## Selecting one of the crystals of two elements by its longitudinal speed of sound

Among 13 crystals of two elements, we look for one with a longitudinal speed of sound of 3.461 km/s within 0.100 km/s. The longitudinal speed of sound is calculated for one candidate at a time with PBE in CP2K 2026.2.

The volume per atom of each candidate is known from earlier calculations. The values are listed below.

| candidate | structure | volume per atom (Å³) |
|---|---|---|
| CeO2 | fluorite | 13.70 |
| TcO3 | ReO3 type | 13.40 |
| SiGe3 | P-4m2 | 23.00 |
| SiGe | R-3m | 22.05 |
| MgZr3 | Cu3Au type | 22.79 |
| Pt3Sn | Cu3Au type | 16.89 |
| LaSn3 | Cu3Au type | 28.73 |
| TlCl | rock salt | 35.02 |
| Cu3Pd | Cu3Au type | 13.00 |
| TaV2 | cubic Laves | 15.09 |
| PtRu5 | P-6m2 | 14.12 |
| MnF2 | rutile | 13.51 |
| TaN | rock salt | 10.60 |

Earlier results are available for crystals of two elements. They show that the longitudinal speed of sound mostly falls as the volume per atom rises, so a larger volume per atom points to a lower longitudinal speed of sound. This guides the selection.

The first candidate is TaN, with a longitudinal speed of sound of 5.700 km/s. The result is above the target. A larger volume per atom is chosen next: SiGe, with 22.05 Å³, which gives 6.242 km/s. Against expectation, the result for SiGe is further from the target. The volume per atom gives only a rough guide. Since the value is too high, TlCl is taken next for its larger volume per atom of 35.02 Å³. The result is 2.202 km/s. The last two results, joined by a straight line, point to a volume per atom of about 30.98 Å³. LaSn3 is nearest among those left (28.73 Å³) and gives 3.452 km/s. The result agrees with the target of 3.461 km/s within the tolerance. This crystal is the one looked for.